Calculations with PBE0@PBE in GPAW 26.7.0, made for one candidate at a time, are used to identify which of 12 crystals that contain niobium has a minimum direct gap of 5.94 eV, within 0.07 eV. Before these calculations, all structures had been relaxed using PBE. The table below gives the mean atomic mass of each candidate, which is available in advance.

| candidate | mean atomic mass (u) |
|---|---|
| Li2TaNbSe6 (R3) | 76 |
| YNbO4 (P2_1) | 41 |
| LiNbO3 (R3c) | 30 |
| NbBO4 (I4_1/amd) | 28 |
| NaNbO3 (R3m) | 33 |
| KNbO3 (R3m) | 36 |
| K2TaNbO6 (P4mm) | 45 |
| LiNbO3 (Cmcm) | 30 |
| LiNbO3 (R3m) | 30 |
| LaNbSi2O8 (I-4m2) | 35 |
| Ba3CaNb2O9 (P6_3/mmc) | 52 |
| Nb2Pb4O9 (P-3m1) | 77 |

For crystals that contain niobium, earlier results indicate that the minimum direct gap is mostly smaller where the mean atomic mass is higher. This trend guides the choice.

For the first candidate, Ba3CaNb2O9, the minimum direct gap comes out as 5.77 eV. Since the result falls short of the target, the next candidate is K2TaNbO6, with a lower mean atomic mass of 45 u. Its result is 4.95 eV. The result for K2TaNbO6 moved away from the target, against the rule of thumb, so the mean atomic mass is not all that determines the outcome. The search continues. A lower mean atomic mass is needed after this low result, and NaNbO3, at 33 u, is calculated next, giving 5.95 eV. In total three runs were needed to find the crystal that was looked for.